## Screening films that contain antimony for a target electron affinity

Among 13 films that contain antimony, one is wanted with an electron affinity of 4.114 eV, give or take 0.030 eV. The electron affinity comes from PBEsol calculations in VASP 6.6.1, run for one candidate at a time.

From earlier calculations, the candidates have the following values of band gap.

```
candidate           crystal structure    film  band gap (eV)
Al3Ga2Sb5(100)                   Imm2   8.7 Å          0.603
Ga3SbAs2(100)                      C2  12.4 Å          0.623
Al4InSb4P(100)                    I-4  14.4 Å          0.531
Ga3Sb2P(100)                     Imm2   4.2 Å          1.183
AlIn4Sb3As2(010)                   Cm   4.5 Å          1.299
AlInSbP(11-20)                    R3m  10.5 Å          0.295
In5Sb2As3(11-20)                  R3m   8.9 Å          0.741
GaIn4Sb3As2(11-20)                R3m   6.7 Å          0.194
AlGaIn2Sb4(11-20)                P3m1   6.7 Å          0.527
BaSbBr(010)                      Fdd2   5.1 Å          0.921
BiSbTe2S(010)                      Cm   8.4 Å          0.500
SrBiSbO6(11-20)                  P312   8.2 Å          0.990
Al2Ga3Sb4As(100)                 Imm2   4.3 Å          0.768
```

In earlier results for films that contain antimony, the ones with a larger band gap mostly had a smaller electron affinity. This serves as a guide for the search.

A first calculation for BaSbBr(010) yields an electron affinity of 2.727 eV. Too low. Moving to a smaller band gap, the next choice is AlInSbP(11-20) (0.295 eV), which yields 4.441 eV. Drawing a straight line through the two latest results, the target should lie near a band gap of 0.414 eV. The closest remaining candidate is BiSbTe2S(010) (0.500 eV), which yields 4.164 eV. A linear estimate based on the last two results gives a band gap of about 0.537 eV. Since Al4InSb4P(100) is nearest among those left, at 0.531 eV, it is calculated next and gives 4.420 eV. This does not follow the rule of thumb: Al4InSb4P(100) moves away from the target. Other factors besides the band gap play a part, so more candidates are tried. To bring the value down, a crystal with a larger band gap is needed. Ga3SbAs2(100), with a band gap of 0.623 eV, gives 4.122 eV. The result falls within the tolerance, so this crystal is the answer and no more candidates need checking.